# The density of states near the Fermi level of films that contain zirconium: locating a target value

Which crystal has a density of states near the Fermi level of 0.64 states/eV per atom, within 0.04 states/eV per atom? There are 11 films that contain zirconium to choose from. We calculate the density of states near the Fermi level for one at a time, with r2SCAN in VASP.

Start with what is known. Earlier calculations give the following mean nearest-neighbour distances for the candidates.

```
candidate         crystal structure    film  mean nearest-neighbour distance (Å)
ZrAg(110)                    P4/nmm   7.3 Å                                 2.87
Zr2Rh(101)                   I4/mcm   4.2 Å                                 2.56
ZrTi2(11-20)                  P-6m2   4.7 Å                                 2.76
ZrOs2(10-10)               P6_3/mmc   4.5 Å                                 2.63
Zr3N2(0001)                    R-3c  10.4 Å                                 2.18
ZrC(001)                  rock salt  11.7 Å                                 2.31
Zr2Ti2C3N(11-20)               R-3m   4.7 Å                                 2.15
ZrTi2N3(001)                   Immm   4.6 Å                                 2.12
ZrV2N3(10-10)                 P-3m1   5.2 Å                                 1.90
Zr2Cu(110)                   I4/mmm   4.5 Å                                 2.62
Zr3Al(0001)                P6_3/mmc  10.0 Å                                 2.98
```

Earlier results for films that contain zirconium show that those with a larger mean nearest-neighbour distance mostly have a higher density of states near the Fermi level. We use this to choose the next candidate.

Start with Zr2Rh(101). Its density of states near the Fermi level is 1.15 states/eV per atom. We are too high. A crystal with a smaller mean nearest-neighbour distance should help. Zr3N2(0001) has 2.18 Å and gives 0.66 states/eV per atom. This crystal is the one we were looking for.